Screening crystals that contain bromine by density

To identify which of 12 crystals that contain bromine has a density of 4.3 g/cm³ within 0.1 g/cm³, we calculate the candidates one at a time with r2SCAN in the unnamed plane-wave code. The table below lists the mean atomic mass of each candidate, which is known beforehand.

| candidate | structure | mean atomic mass (u) |
|---|---|---|
| NaCaBr3 | cubic perovskite | 60.6 |
| KBr3 | Cu3Au type | 69.7 |
| KSrBr3 | cubic perovskite | 73.3 |
| ZnBr2 | fluorite | 75.1 |
| CsPbBr3 | cubic perovskite | 116.0 |
| ZrBrN | Pmmn | 61.7 |
| K3SBr | Pm-3m | 45.9 |
| CsPbI2Br | P4/mmm | 134.8 |
| BeBr2 | P4_2/mnm | 56.3 |
| NaMgBr3 | cubic perovskite | 57.4 |
| KBr | zinc blende | 59.5 |
| CsBr | rock salt | 106.4 |

For crystals that contain bromine, earlier results link a higher mean atomic mass to a higher density in most cases, which directs the search.

We start with NaCaBr3, whose density comes out at 2.8 g/cm³.

Since the result is too low, the next candidate has a higher mean atomic mass. For CsBr (106.4 u), we obtain 3.6 g/cm³.

This is too low, so we turn to a crystal with a higher mean atomic mass: CsPbBr3, with 116.0 u, gives 4.6 g/cm³.

Search terminated without result. From the results so far and the search rule, the sought crystal should have a mean atomic mass between 106.4 u and 116.0 u. None of the untried candidates falls in this interval. Closest value obtained: 4.6 g/cm³, for CsPbBr3.